The mean nearest-neighbour distance of Zr2HfN3 (P2/m) as a function of biaxial strain in the (001) plane, with a search for a target value

I look for the biaxial strain in the (001) plane at which the mean nearest-neighbour distance of Zr2HfN3 (P2/m) comes to 2.270 Å, within 0.001 Å, using r2SCAN in the unnamed code. I could only run the calculations at -1.5, -0.75, 0, +0.75 and +1.5 %.

The first run, at 0 %, gives 2.264 Å. The last result was too low. Since stretching a crystal usually moves its atoms apart, the target lies toward +0.75 %, and that run gave 2.270 Å. With this, the search is done. The result is within the tolerance, and it took two runs.